## Selecting from crystals of three elements by Debye temperature

For 8 crystals of three elements, the question is which one has a Debye temperature of 499.5 K, give or take 9.0 K. The Debye temperature of each candidate is calculated in turn with HSE06 in the unnamed plane-wave code. Already available for all candidates is the mean atomic mass, given in this table.

| candidate | structure | mean atomic mass (u) |
|---|---|---|
| Ti2TaSi2 | P4/mbm | 67 |
| TeSeO6 | R-3 | 38 |
| TaAlCu2 | P4/mmm | 84 |
| NbVMo2 | P4/mmm | 84 |
| Y3GaO | Pm-3m | 70 |
| PdIrO2 | R-3m | 83 |
| TaNbAl6 | P4/nmm | 54 |
| Ti3Co4Pt | R-3m | 72 |

Guided by earlier results for crystals of three elements, the search assumes that a higher mean atomic mass mostly means a lower Debye temperature.

First in line is Y3GaO, with a Debye temperature of 362.2 K. Too low. The search turns to TaNbAl6, whose mean atomic mass of 54 u is lower, and finds 587.8 K. Too high. The search turns to Ti2TaSi2, whose mean atomic mass of 67 u is higher, and finds 539.5 K. After three runs, the search ends without a match. Judging from the computed results and the search rule, the mean atomic mass of the wanted crystal is expected to lie between 67 u and 70 u. No remaining candidate has a mean atomic mass in that interval. The closest result was that of Ti2TaSi2, with 539.5 K.